The search covers 12 crystals of space group Cm. The goal is an effective hole mass within 0.01 mₑ of 0.46 mₑ, computed with GLLB-SC in GPAW for one candidate after another. The calculations start from structures that had already been relaxed with PBE. The band gap of every candidate is known from earlier calculations and listed below.

```
candidate,band gap (eV)
GaInN2,1.06
Zn3Be2Te3S2,1.03
Ge2Sn2Te3Se,0.52
Mg3Hg3Se5S,1.06
Sb4Te5Se,0.60
Zn3Te2S,1.19
NaZrTiBiO6,4.93
Al3InP4,2.80
Ge4SnTe4S,0.69
Si7GeSn2,0.62
MgZnCd2Te4,1.88
Si3Ge3SnC,0.45
```

In earlier results on crystals of space group Cm, the effective hole mass was mostly larger for those with a larger band gap. This trend guides the choice.

The search starts with MgZnCd2Te4, which yields 0.28 mₑ. Since the value falls short of the target, we pick Al3InP4, with a larger band gap of 2.80 eV. Its result is 0.46 mₑ. With this result, the crystal fits the target of 0.46 mₑ, and no further candidates are needed. The search took two runs.